# Maximum gap near the Fermi level of tin-doped crystals and selection of a candidate

A crystal with a maximum gap near the Fermi level of 1.689 eV, within a tolerance of 0.080 eV, is sought among 12 tin-doped crystals. Calculations are performed one crystal at a time, with r2SCAN in the unnamed plane-wave code.

Values of distance to the site's neighbours from earlier calculations are given for all candidates in the following table.

| candidate | crystal structure | defect | mean distance to neighbours (Å) |
|---|---|---|---|
| GaInP2 | P-4m2 | Sn-doped, cell of 32 atoms | 2.5490 |
| AlGa2N3 | P3m1 | Sn-doped, cell of 48 atoms | 2.0802 |
| RuP3 | P-1 | Sn-doped, cell of 48 atoms | 2.4501 |
| ScAl3C3 | P6_3/mmc | Sn-doped, cell of 56 atoms | 2.1699 |
| MnBi2Se4 | C2/m | Sn-doped, cell of 28 atoms | 3.1406 |
| Zn3GaInO6 | R3m | Sn-doped, cell of 44 atoms | 2.1130 |
| Bi2TeO2 | I4/mmm | Sn-doped, cell of 25 atoms | 2.3004 |
| InS | – | Sn-doped, sheet, cell of 36 atoms | 2.6823 |
| Y2AgAuO4 | P-6m2 | Sn-doped, cell of 32 atoms | 2.1653 |
| Sc2O3 | C2/m | Sn-doped, cell of 30 atoms | 2.0871 |
| Zn2PN3 | Cmc2_1 | Sn-doped, cell of 36 atoms | 2.0101 |
| YScInN3 | Imm2 | Sn-doped, cell of 54 atoms | 2.2949 |

For tin-doped crystals, earlier results indicate that the maximum gap near the Fermi level is mostly smaller where the distance to the site's neighbours is larger. The candidates are chosen on this basis.

Sn-doped Sc2O3 was calculated first and yielded 3.896 eV.

Since the value was above the target, Sn-doped InS was tried next, with a larger distance to the site's neighbours of 2.6823 Å. The result was 1.655 eV.

The result lies within the tolerance, and the crystal is taken as the one that was looked for.